**Biaxial strain in the (010) plane as a means to set the mean nearest-neighbour distance of VWN2 (Imm2)**

This search seeks the biaxial strain in the (010) plane at which the mean nearest-neighbour distance of VWN2 (Imm2) equals 2.122 Å within 0.001 Å, computed with PBEsol in VASP 6.6.1. The accessible settings are restricted to -2, -1, 0, +1 and +2 %.

The run at 0 % returns 2.109 Å. The result so far is too low. Given that stretching a crystal usually moves its atoms apart, +1 % is run next and yields 2.115 Å. A straight line through the last two runs reaches the target at about +2.2 %. The nearest available setting, +2 %, gives 2.121 Å. This is within tolerance of the target, and no further runs are needed.